We set out to find which of 14 crystals of space group P4mm has an effective hole mass of 1.230 mₑ, within 0.040 mₑ, calculating the effective hole mass with PBEsol in Quantum ESPRESSO for one candidate at a time.

As a starting point, the band gap of each candidate, obtained in earlier calculations, is given in the table below.

```
candidate,band gap (eV)
YSc2InN4,0.33
ZrHfPb2O6,2.16
Mg2ZnCdO4,0.57
Sr2H2BrCl,3.67
TiGe2SnO6,1.09
CaNbNO2,1.58
BaCaTi2O6,1.77
HfSnPb2O6,2.38
PbTiO3,1.69
Ba2BrClF2,4.97
CsKHCl,2.87
HfPbO3,2.18
Cs2LiAgCl4,2.53
Hf2SnPb3O9,2.34
```

Within crystals of space group P4mm, earlier results show the band gap and the effective hole mass rising together for the most part, with a larger band gap mostly meaning a larger effective hole mass, and this informed the order of the search.

1. We began with YSc2InN4 and obtained an effective hole mass of 0.385 mₑ.
2. The result was too low. We therefore chose a candidate with a larger band gap, CsKHCl with 2.87 eV, and obtained 1.068 mₑ.
3. From a linear estimate based on the last two results we expected the target near a band gap of 3.47 eV, so we took Sr2H2BrCl, the closest remaining candidate at 3.67 eV, and obtained 0.789 mₑ.
4. Contrary to the trend we had relied on, Sr2H2BrCl moved the result away from the target, which tells us that more than the band gap is at work. We went on with the search. Since the value lay below the target, the next candidate was Ba2BrClF2, which has a larger band gap of 4.97 eV, and its calculation returned 1.235 mₑ.

The search therefore stopped with this crystal as the one being looked for.